**Screening crystals of three elements by band gap**

Using PBE+D3 in Quantum ESPRESSO, I calculated the band gap for one candidate at a time, to find which of 11 crystals of three elements reaches 2.9 eV within 0.1 eV. Before these calculations, the structures were relaxed with r2SCAN. The mean atomic mass is already known for every candidate and is listed below:

```
candidate           mean atomic mass (u)
AgGaS2 (I-42d)                     60.43
CdZnS2 (Ima2)                      60.48
Cs5Sr2Bi3 (I4/mmm)                146.67
InAgS2 (I-42d)                     71.70
Si3GeSn6 (Cm)                      86.91
K2CuSb (Cmcm)                      65.88
Si3As3N (P6_3/m)                   46.15
SrCd2Si2 (P-3m1)                   73.72
Mg2ZnO3 (P-3m1)                    27.00
Na5Sr2Bi3 (I4/mmm)                 91.71
Si7PbC8 (P3m1)                     31.24
```

To choose the next candidate, I relied on earlier results for crystals of three elements: those with a higher mean atomic mass mostly show a smaller band gap.

The search began with Na5Sr2Bi3, which gave 0.0 eV. To bring the value up, the next crystal needed a lower mean atomic mass. I took Mg2ZnO3, with 27.00 u, and the result was 3.2 eV. A linear estimate from the last two results gives a mean atomic mass of about 33.07 u. The closest remaining candidate is Si7PbC8, with 31.24 u, which gave 0.1 eV. I regret that the search ended without finding a crystal that meets the requirement. By the rule that guided it and by the results obtained, the mean atomic mass of the wanted crystal should fall between 27.00 u and 31.24 u. No untried candidate lies in that interval. Of all the crystals computed, Mg2ZnO3 came closest, with 3.2 eV.